Which of 11 point defects in crystals that contain nitrogen has a defect formation energy of 3.534 eV, within 0.300 eV? To find out, the defect formation energy is calculated with PET-OMat-S in UPET, one candidate at a time. Each candidate's outward shift of the neighbours has been calculated before. The values are as follows.

```
candidate     crystal structure                                               defect  mean outward shift of neighbours (Å)
ScGaN2                     P3m1                         Ga vacancy, cell of 35 atoms                                 0.319
NbMo3CN3                   P3m1    Nb-on-Mo antisite (site 1 of 3), cell of 32 atoms                                 0.033
HfTi2NbN4                  P3m1                         Hf vacancy, cell of 31 atoms                                 0.059
Ge3Sn3N8                    P-6                  Ge-on-Sn antisite, cell of 28 atoms                                -0.157
Al2Ga3InP3N3               P31m  P vacancy (next to 1 Al and 3 Ga), cell of 35 atoms                                -0.094
Si2GeSn3N8                   Pm            N vacancy (site 8 of 8), cell of 27 atoms                                -0.135
GaAlN2                      R3m  N vacancy (next to 3 Al and 1 Ga), cell of 27 atoms                                -0.006
Zr4Al2CN                  P-3m1                         Al vacancy, cell of 31 atoms                                -0.009
HfTiCN                      R3m  N vacancy (next to 3 Hf and 3 Ti), cell of 31 atoms                                 0.051
SrHfN2                     R-3m                         Hf vacancy, cell of 27 atoms                                 0.300
Zr3NbC2N2                  R-3m   Zr vacancy (next to 3 C and 3 N), cell of 31 atoms                                 0.076
```

Earlier results for point defects in crystals that contain nitrogen show that those with a larger outward shift of the neighbours mostly have a higher defect formation energy. This guides the choice of the next candidate.

We begin with the Nb-on-Mo antisite in NbMo3CN3. Its defect formation energy comes out as -1.368 eV. The result is too low. Aiming higher, we pick a candidate with a larger outward shift of the neighbours, namely the Hf vacancy in SrHfN2 with 0.300 Å, and obtain 10.754 eV. Since the result is too high, the search turns to the N vacancy in HfTiCN, whose outward shift of the neighbours is smaller at 0.051 Å. Its result is 3.350 eV. This is the crystal the search was looking for, found after three runs.